Here we're looking for the isotropic strain that gives YN (rock salt) a shortest interatomic distance of 2.472 Å, within 0.003 Å. The calculations are done with PBEsol in the unnamed code. Keep in mind that the choices are -0.76, 0, +1.9, +2.2 and +3.85 %. We can't do a run at any other setting.

First try: 0 %, which gives 2.428 Å.

We know that stretching the lattice lengthens the bonds. With the current value too low, the sensible next step is +1.9 %, and that gives 2.474 Å.

That's within the tolerance of the target, so we can stop here.